The question is at which pressure the shortest interatomic distance of InSe (R3m) reaches 2.43 Å, within 0.01 Å. I answered it with r2SCAN+rVV10 calculations in the unnamed code. The available settings for runs are 0, 3, 30 and 50 GPa, and no others.

The first setting is 0 GPa. The result is 2.64 Å. The value so far is too high. Since pressure usually brings the atoms closer together, the next run was 3 GPa, which gave 2.61 Å.

The last two runs give a linear estimate of about 21.0 GPa. The next run is at 30 GPa, the nearest setting, and gives 2.48 Å. Drawing a straight line through the last two results puts the target near 40.4 GPa. I ran the nearest setting, 50 GPa, and got 2.43 Å. That is within the tolerance of the target, so the search ends here.